The question is which biaxial strain in the (001) plane gives PbZrO3 (Amm2) a volume per atom of 15.255 Å³, allowing 0.020 Å³. It is settled by MACE-MPA-0 calculations in MACE 0.3.16. Runs exist for 0, +1, +2 and +3 % only.

The search begins at +3 %, with a result of 15.742 Å³.
The value so far is too high. Since stretching a crystal usually gives it more volume, the next setting is +1 %, on the side this points to. It gives 15.418 Å³.
The last two runs, joined by a straight line, point to roughly 0.0 %. 0 % is the closest setting available and yields 15.261 Å³.
With that, the result lies within the tolerance, and the search stops after three runs.